The volume per atom of TiO2 (rutile) was calculated with VASP at the PBEsol level for several values of the share of O replaced by S, until a value of 19.09 Å³ was reached within 0.40 Å³. The search is limited to the values 0, 25, 50, 75 and 100 %, at which calculations can be performed.

A first run at 25 % gave 12.10 Å³. A second run at 0 % was made to determine the direction, since the first value was too low. It yielded 10.35 Å³. A step in the opposite direction, to 75 %, was taken because the previous one had increased the deviation. This gave 16.18 Å³. The direction of the last step was correct, but a larger change was needed. At 100 %, a value of 18.92 Å³ was found. Agreement within the tolerance was thereby reached after four runs, and the search was ended.